Target: a mean nearest-neighbour distance of 2.3427 Å (tolerance 0.0020 Å) for MgMn4S6 (R-3), adjusted through the biaxial strain in the (0001) plane. Method: PBEsol, Quantum ESPRESSO 7.5. Within this data set, the setting takes the values -3.6, -2.4, -1.2 and 0 % only.

The search starts at 0 %, with a result of 2.3654 Å.

Because stretching a crystal usually moves its atoms apart and the present value is too high, setting -2.4 % was taken next. It gave 2.3420 Å. The result agrees with the target of 2.3427 Å within the tolerance, so no further runs were made.